## Si2GeSn (P3m1): the strain along [11-20] under uniaxial stress required for a prescribed density

We sought the strain along [11-20] under uniaxial stress at which the density of Si2GeSn (P3m1) reaches 4.15 g/cm³, within 0.01 g/cm³, using PBE calculations in CP2K. Runs can be carried out only at -1.6, -0.8, 0, +0.8 and +1.6 %, with no intermediate settings.

The search starts at 0 % with a result of 4.11 g/cm³. So far the value is too low. It is known that stretching a crystal usually lowers its density, and the search therefore continues with -0.8 %, for which we obtain 4.13 g/cm³.

According to a linear estimate from the last two runs, the target is reached at about -1.60 %. At -1.6 %, the closest available setting, we find 4.15 g/cm³. Since this is within the tolerance, the search is complete after three runs.